# Finding the biaxial strain in the (0001) plane for a target strain normal to the plane in Si2Ge (P-3m1)

At which biaxial strain in the (0001) plane does the strain normal to the plane of Si2Ge (P-3m1) come to −0.74 %, within 0.08 %? This is answered with calculations in VASP, using PBEsol. The available settings are limited to -2, -1, +1 and +2 %.

At +1 %, the first run gives −0.40 %. At this point the value is too high. The relevant fact is that a crystal that is stretched in a plane usually gets thinner across it. This points to +2 % as the next setting. The run gives −0.79 %. That meets the target of −0.74 %. No further runs are needed.